We look for the strain along [001] under uniaxial stress that gives MgZn2Se3 (Imm2) a volume per atom of 24.35 Å³, within 0.01 Å³. Each run is a WC calculation in SIESTA. Runs were possible at a fixed set of settings only. These were 0, +1.5, +3 and +4.5 %.

The search begins at 0 %, with a result of 24.27 Å³.

The current value is too low. Here the physics helps, since stretching a crystal usually gives it more volume. The next setting is therefore +1.5 %. It gives 24.35 Å³. The target is reached, and the search ends after two runs.